## Finding a crystal with a set mean nearest-neighbour distance among crystals that contain oxygen

In this section I try to find which of 12 crystals that contain oxygen has a mean nearest-neighbour distance of 1.9386 Å to within 0.0090 Å, calculating the mean nearest-neighbour distance of one candidate after another with PBEsol in Quantum ESPRESSO.

The table below lists the known mean atomic mass of all the candidates.

```
candidate	mean atomic mass (u)
Li2TeO4 (Cmcm)	29.35
BaZr2SnO6 (Pmm2)	53.45
Sr2TaGaO6 (I4/m)	52.19
Ba3SrO8 (Immm)	52.30
ZrHf2NbO8 (Amm2)	55.76
La2CdMoO6 (R-3)	58.22
MgZn3O4 (Amm2)	35.56
BaNiO3 (P6_3mc)	48.80
KScRu2O6 (P4/mmm)	38.22
LiNb2AgO6 (R3)	39.66
SrFeCuO3 (Amm2)	42.50
Zr2HfGeO8 (Pmm2)	46.80
```

The choice of candidates was guided by earlier results for crystals that contain oxygen, which show that those with a higher mean atomic mass mostly have a larger mean nearest-neighbour distance as well. The first candidate is La2CdMoO6, whose mean nearest-neighbour distance comes out as 2.1042 Å. Because the last result is too high, SrFeCuO3 was taken next, as its mean atomic mass of 42.50 u is lower, and the calculation gives 2.0097 Å. From a linear estimate based on the last two results, the target lies at a mean atomic mass of about 30.67 u. I therefore chose Li2TeO4, the nearest remaining candidate with 29.35 u, which gives 1.8855 Å. A straight line through the last two results puts the target at a mean atomic mass of about 34.97 u. Of the remaining candidates, MgZn3O4 comes closest with 35.56 u, and it gives 1.9415 Å. Since this result lies within the tolerance, this crystal is the one being looked for, and the search was complete after four runs.